**Finding a target effective hole mass in crystals of space group C2/m**

This search covers 10 crystals of space group C2/m. The target is an effective hole mass of 2.01 mₑ, within 0.10 mₑ, and each candidate gets its own LAK run in VASP 6.6.1. Before the calculations, the structures were relaxed with r2SCAN. We already have the band gap of every candidate from earlier calculations. The table shows them.

\begin{tabular}{lr}
\hline
candidate & band gap (eV) \\
\hline
TiO2 & 3.4 \\
KTl2Bi3S6 & 1.5 \\
Mg3Te2S & 0.9 \\
HfTiO4 & 3.8 \\
ZrHfTi2O8 & 2.6 \\
Nb8Ag2O21 & 2.1 \\
Sc2AlN3 & 1.1 \\
LaTaPb2O6 & 2.5 \\
K4AgAuBi2 & 1.1 \\
HfCd2SnO6 & 2.7 \\
\hline
\end{tabular}

For crystals of space group C2/m, those with a larger band gap mostly have a larger effective hole mass. We use this to choose the next candidate.

We calculate KTl2Bi3S6 first and get 0.58 mₑ. Since the result is too low, the next candidate has a larger band gap: HfCd2SnO6, at 2.7 eV, giving 2.05 mₑ. This crystal is the one we were looking for.